### Which biaxial strain in the (100) plane gives MgGeO3 (Cmcm) the wanted volume per atom

The aim is to find the biaxial strain in the (100) plane at which MgGeO3 (Cmcm) has a volume per atom of 9.251 Å³, to within 0.020 Å³. Calculations use rigid-ion Morse in LAMMPS 22 Jul 2025. We can run the calculation at -1, -0.5, 0, +0.5 and +1 %, but not at any other setting.

We start at 0 % and obtain 9.395 Å³.

The value so far is too high. Since stretching a crystal usually gives it more volume, the next run moves to -1 %. It gives 9.246 Å³.

The result is close enough to 9.251 Å³, and no further runs are needed.

The runs suggest that exactly 9.251 Å³ corresponds to about -0.966 %.